The question here is which biaxial strain in the (001) plane gives CoNi2S4 (spinel) a volume per atom of 14.10 Å³, to within 0.04 Å³. Calculations with PET-OMAD-S, run in UPET 0.3.1, are used to answer it. Calculations are available only at the following settings: -2.4, -1.2, 0, +1.2 and +2.4 %.

Starting at -2.4 %, the result is 13.66 Å³. Because stretching a crystal usually gives it more volume, a result that is too low tells us which side to search next. The protocol takes 0 % and obtains 14.07 Å³. The result lies close enough to the target of 14.10 Å³, and the search stops after two runs.